The lattice parameter b of GaIn5Se6 (single layer) was calculated with UPET at the PET-MAD-S 1.6 level for several values of the share of In replaced by Al, until a value of 20.147 Å was reached within 0.050 Å. Runs can be performed only at the settings 0, 40, 60, 80 and 100 %, and no intermediate values are accessible.

At 80 %, a value of 19.810 Å was obtained. The first result is below the target, so a second point at 40 % was calculated to find the direction of change. A value of 20.237 Å was obtained.

The runs at 40 % and 80 % lie on either side of the target. An intermediate setting, 60 %, was therefore used, and 20.006 Å was obtained. Although the target of 20.147 Å is bracketed by the results for the neighbouring settings 40 % and 60 %, both deviate from it by more than the tolerance. The best agreement is found for 40 %, with 20.237 Å. By linear interpolation, the target would be reached at roughly 48 %.